## Searching among sheets that contain nitrogen for a given electron affinity

Which of 8 sheets that contain nitrogen has an electron affinity of 1.18 eV, within 0.06 eV? To find out, the electron affinity is calculated with RPBE in GPAW for one candidate at a time. For every candidate the mean nearest-neighbour distance is already known from earlier calculations. The table below collects these values.

```
candidate	mean nearest-neighbour distance (Å)
Ga3P2N	2.039
BN	1.457
Al3P2N	1.983
B3P2N	1.606
AlN	1.821
Al2PN	1.945
Al4P3N	2.049
Al4PN3	1.890
```

For sheets that contain nitrogen, earlier results link a larger mean nearest-neighbour distance to a larger electron affinity in most cases. The choice of the next candidate follows this rule.

For Ga3P2N, the first candidate, the calculation gives 4.09 eV. The result lies above the target. The next candidate therefore has a smaller mean nearest-neighbour distance, namely BN at 1.457 Å, and gives 1.17 eV. Since this falls within the tolerance, the search is complete and this crystal is the answer.